Searching crystals of space group Cm that contain nitrogen for a target formation energy

Among 8 crystals of space group Cm that contain nitrogen, the aim is to find a crystal with a formation energy of -1.8345 eV/atom, within 0.0600 eV/atom. The calculations use r2SCAN+rVV10 in VASP 6.6.1 and treat one candidate at a time.

The following table lists the volume per atom of each candidate, taken from earlier calculations.

\begin{tabular}{lr}
\hline
candidate & volume per atom (Å³) \\
\hline
AlBAsN & 13.68 \\
NaCNO & 13.24 \\
Al2Ga2PN3 & 12.91 \\
AlBPN & 12.67 \\
Y3Sc2In3N8 & 13.05 \\
YSc4InN6 & 12.16 \\
YSc4GaN6 & 11.72 \\
AlBSbN & 15.66 \\
\hline
\end{tabular}

For crystals of space group Cm that contain nitrogen, earlier results indicate that the volume per atom and the formation energy tend to rise together: a larger volume per atom mostly means a higher formation energy. The choice of candidates follows this. AlBAsN is calculated first. Its formation energy is -0.4002 eV/atom. The result is too high. Turning to a smaller volume per atom, the next candidate is YSc4GaN6 (11.72 Å³), which gives -1.8350 eV/atom. This is the crystal sought, since its result meets the target of -1.8345 eV/atom.